# Identifying crystals of two elements with a target volume per atom

Which of 12 crystals of two elements has a volume per atom of 27.72 Å³, within 0.80 Å³? To answer this, the volume per atom is calculated candidate by candidate at the PBEsol+D3(BJ) level using the unnamed plane-wave code. The mean atomic mass, already known for every candidate, is listed below.

| candidate | structure | mean atomic mass (u) |
|---|---|---|
| HfB2 | P6/mmm | 67 |
| SiO2 | Ama2 | 20 |
| HgTe | P3_121 | 164 |
| MoS2 | P-3m1 | 53 |
| AlN | rock salt | 20 |
| HgTe | P3_221 | 164 |
| In3As | Cu3Au type | 105 |
| MnS | zinc blende | 43 |
| KBr | rock salt | 60 |
| Al2O3 | P-3m1 | 20 |
| HfN | NiAs type | 96 |
| VH | rock salt | 26 |

Previous results for crystals of two elements reveal a positive correlation: those with a higher mean atomic mass mostly exhibit a larger volume per atom. This informs the order of evaluation. The first candidate, HfN, gives a volume per atom of 11.19 Å³. The result is below the target, so HgTe (P3_121), with a higher mean atomic mass of 164 u, is calculated next and gives 27.87 Å³. The target is reproduced within the tolerance, and this crystal is accordingly selected.